### Search among crystals of space group I-4m2 that contain tellurium for a target longitudinal speed of sound

The search concerns 10 crystals of space group I-4m2 that contain tellurium, of which one with a longitudinal speed of sound of 2.92 km/s (within 0.05 km/s) is wanted. Each longitudinal speed of sound is calculated separately with PET-OMat-S+D3(BJ) in UPET. Values of the mean atomic mass are known for all candidates and are summarised below.

| candidate | mean atomic mass (u) |
|---|---|
| Zn2HgTe2Se | 110.92 |
| MgCd4TeS4 | 72.98 |
| ZnCd2Te3 | 112.17 |
| Hg5TeSe4 | 144.64 |
| CdHg4Te5 | 155.28 |
| In2CuAsTe2 | 103.88 |
| ZnHg2Te3 | 141.56 |
| Zn5Te3Se2 | 86.76 |
| MgCd2Te3 | 105.32 |
| Mg5TeSe4 | 56.50 |

Earlier results for crystals of space group I-4m2 that contain tellurium indicate that a higher mean atomic mass mostly comes with a lower longitudinal speed of sound, and the candidates are chosen with this in mind.

As the first candidate, Mg5TeSe4 is calculated, and its longitudinal speed of sound comes out as 4.32 km/s. This is too high, so a crystal with a higher mean atomic mass is taken next: Hg5TeSe4, with 144.64 u. It gives 2.85 km/s. Linear estimation from the last two results gives a mean atomic mass of about 140.44 u. The nearest remaining candidate, ZnHg2Te3 (141.56 u), is calculated and gives 2.93 km/s. The target value of 2.92 km/s is reached with this crystal, after three runs in total.